Searching among crystals that contain barium for a wanted band gap

Among 13 crystals that contain barium, we look for one with a band gap of 3.99 eV, to within 0.20 eV. Calculations use r2SCAN in GPAW 26.7.0, one candidate per run.

For each candidate, the mean atomic mass is known in advance:

| candidate | mean atomic mass (u) |
|---|---|
| Ba4ZrHf3S12 (P-1) | 78.04 |
| Ba3Zr2HfO9 (P4/mmm) | 61.13 |
| BaTiTe3 (P6_3/mmc) | 113.60 |
| Ba2Cu2AsP (P-6m2) | 84.61 |
| Ba2ScTaO6 (P4/mmm) | 59.66 |
| BaMgTe2O7 (Ama2) | 48.08 |
| BaPb2 (CdI2 type) | 183.91 |
| Ba2SrHf4PbO12 (I4/mmm) | 73.77 |
| BaMgCl2F2 (Cm) | 45.09 |
| BaTi2PbO6 (P4mm) | 53.63 |
| BaAu2S2 (I4/mmm) | 119.08 |
| BaCaZrHfO6 (I-4) | 54.31 |
| Ba3Ti2PbO9 (Cmmm) | 57.26 |

The choice is guided by earlier results for crystals that contain barium, where a higher mean atomic mass mostly went along with a smaller band gap.

1. Candidate one: Ba2Cu2AsP. Result: 0.00 eV.
2. That's too low, so next is a crystal with a lower mean atomic mass: BaMgCl2F2, at 45.09 u. It gives 5.67 eV.
3. Following a straight line through the last two points, we look for a mean atomic mass near 56.80 u. That leads to Ba3Ti2PbO9 (57.26 u), with a result of 1.77 eV.
4. The linear estimate from the last two results points to a mean atomic mass near 50.33 u. The nearest remaining crystal is BaMgTe2O7 (48.08 u), which gives 2.71 eV.

The search ends here without a match. Going by the results so far and the rule that guided the search, the crystal we want should have a mean atomic mass between 45.09 u and 48.08 u, but none of the untried candidates falls in that range. The closest result came from BaMgTe2O7, at 2.71 eV.